We want to find the strain along [0001] under uniaxial stress that brings the mean nearest-neighbour distance of MgZnSe2 (R-3m) to 2.6900 Å, give or take 0.0006 Å, using MACE-MPA-0 in MACE 0.3.16. Runs can be done at -3.6, -2.4, -1.2 and 0 %, but not at any setting in between or beyond.

A first calculation at 0 % yields 2.7017 Å.

The value we have is too high, and we know that stretching a crystal usually moves its atoms apart. That points us to -1.2 %. This run gives 2.6972 Å.

Drawing a straight line through the last two points puts the target near -3.1 %, so we run at -3.6 %, the closest setting available, and get 2.6897 Å.

This result is close enough, so no further runs are needed.